Selecting from crystals of three elements by shear modulus

The task is to find, among 8 crystals of three elements, one whose shear modulus is 45.3 GPa within 3.0 GPa. Calculations use r2SCAN in VASP 6.6.1, one crystal at a time. The mean nearest-neighbour distance of each candidate, known from earlier calculations:

```
candidate          mean nearest-neighbour distance (Å)
PdPt3S4 (Fmmm)                                    2.32
Mg2TeS (Cm)                                       2.54
GaBP2 (P-4m2)                                     2.11
HfRuSi (Pnma)                                     2.55
K4CdP2 (R-3m)                                     2.92
Si2GeC3 (P6_3mc)                                  1.90
Al2NiRu (Heusler)                                 2.53
GdLuO3 (P3m1)                                     2.27
```

Among crystals of three elements, a larger mean nearest-neighbour distance has mostly gone with a lower shear modulus in earlier results, and the choice follows this. PdPt3S4 is run first and yields 31.9 GPa. The result falls short, so the search moves to a smaller mean nearest-neighbour distance: GaBP2 (2.11 Å) yields 91.2 GPa. A linear estimate gives a mean nearest-neighbour distance of about 2.27 Å. The closest remaining candidate is GdLuO3, at 2.27 Å, with 46.5 GPa. GdLuO3 meets the target with 46.5 GPa, after three runs.